The task is to find the strain along [001] under uniaxial stress that brings the transverse strain of ZnS (zinc blende) to 0.8 %, within 0.1 %, using r2SCAN+D4 in the unnamed plane-wave code. The runs available to us cover -2, -1, +1 and +2 %, and nothing in between.

The first run, at +1 %, gives -0.4 %. With the value too low, and given that a crystal that is stretched in one direction usually shrinks across it, the next setting to try is -2 %. It gives 0.8 %. Here the result is inside the tolerance, and the search is done after two runs.